## Screening films that contain sulfur for a target electron affinity

The task is to find, among 9 films that contain sulfur, a crystal whose electron affinity is 4.14 eV, with a tolerance of 0.08 eV. Each candidate is calculated in turn using PBE in Quantum ESPRESSO.

Previous calculations provide the band gap of each candidate, and the table below gathers them together.

```
candidate,crystal structure,film,band gap (eV)
CoSbS(100),Pmn2_1,3.6 Å,0.263
Mg3Cd3Te2SeS3(10-10),P31m,13.0 Å,1.759
CdSnS3(11-20),R-3,6.6 Å,1.524
Si3SO5(100),–,"13 Å, S at the surface",0.661
MgS(001),rock salt,7.8 Å,2.750
Cd2SeS(11-20),–,"8 Å, Se at the surface",1.761
SrCaTeS(11-20),R3m,4.4 Å,2.437
In2TeS(100),Pmn2_1,6.4 Å,0.461
Zr3S2O4(100),–,"7 Å, S at the surface",1.404
```

Within films that contain sulfur, earlier calculations suggest that a larger band gap usually comes with a smaller electron affinity. That tendency guides which candidate is tried next.

The search begins with Zr3S2O4(100), for which the calculation gives 5.21 eV. As the result lies above the target, the next choice is SrCaTeS(11-20), with a larger band gap of 2.437 eV. It gives 2.32 eV. The last two results, taken on a straight line, point to a band gap of about 1.786 eV. We therefore take Cd2SeS(11-20), whose band gap of 1.761 eV is nearest, and obtain 4.21 eV. The result fits the target, so this is the crystal in question. In all, three runs were made.